Using PBEsol in VASP, we look for a crystal with a density of 6.16 g/cm³, within 0.20 g/cm³, among 12 crystals of space group Imma. The candidates are calculated one by one. The following table gives the known mean atomic mass for each candidate.

```
candidate   mean atomic mass (u)
MgF2                        20.8
Mg3ZnTeSe3                  62.9
Li2ZrTi                     38.2
WS3                         70.0
LaLuO3                      72.4
TiSnSe4                     80.4
AuPd                       151.7
BaZrO3                      55.3
HfAl                       102.7
TiHgO3                      59.3
GaInAs2                     83.6
Cd2SnO4                     58.2
```

For crystals of space group Imma, a higher mean atomic mass mostly goes with a higher density, according to earlier results. This helps us decide which candidate to try.

We start with Cd2SnO4. Its density is 6.87 g/cm³. Too high. Next is BaZrO3, whose mean atomic mass is lower, at 55.3 u. Its result is 6.24 g/cm³. This is within the tolerance, so this crystal is the one we were looking for.